This page tracks a search among 12 crystals that contain fluorine. The goal is a mean nearest-neighbour distance of 1.91 Å, give or take 0.04 Å. Candidates are calculated one by one with PBE in Quantum ESPRESSO. The mean atomic mass is already known for every candidate. It is listed below.

\begin{tabular}{lrr}
\hline
candidate & structure & mean atomic mass (u) \\
\hline
K2SiF6 & Fm-3m & 24 \\
MnFeF4 & Cmmm & 31 \\
CaF2 & fluorite & 26 \\
LiCoF4 & P2\_1/c & 24 \\
BaIF & P4/nmm & 94 \\
LaF3 & P6\_3/m & 49 \\
RbWP2F & P4/mmm & 70 \\
ScAgF4 & R-3m & 38 \\
IrF3 & R-3c & 62 \\
LaLuY2N3F3 & Pm & 59 \\
RbF & rock salt & 52 \\
CsCaLiF4 & P4/mmm & 37 \\
\hline
\end{tabular}

The choice is guided by earlier results for crystals that contain fluorine. They show that a higher mean atomic mass mostly comes with a larger mean nearest-neighbour distance.

We start with LaF3. The result is 2.43 Å. The result is above the target. The next candidate should have a lower mean atomic mass. We take LiCoF4, whose mean atomic mass is 24 u, and get 1.93 Å. This is the crystal the search was after. It took two runs to find it.